The question here is at which strain along [001] under uniaxial stress the volume per atom of Sc4AlInN6 (C2/m) reaches 10.966 Å³, within 0.010 Å³. Calculations with r2SCAN in the unnamed plane-wave code answer it. Keep in mind that we can only run the calculations at -2, -1, 0, +1 and +2 %, so the answer has to be one of those settings.

I started at +2 %, which gives 11.224 Å³.

The current result is too high, and stretching a crystal usually gives it more volume. Putting those two together, the next setting to try was +1 %. It gave 11.158 Å³.

The last two points, joined by a straight line, hit the target at about -1.9 %. The nearest setting to that is -2 %, which comes out at 10.966 Å³.

At -2 % the result is 10.966 Å³, which is within range of 10.966 Å³. So the search ends here, after three runs.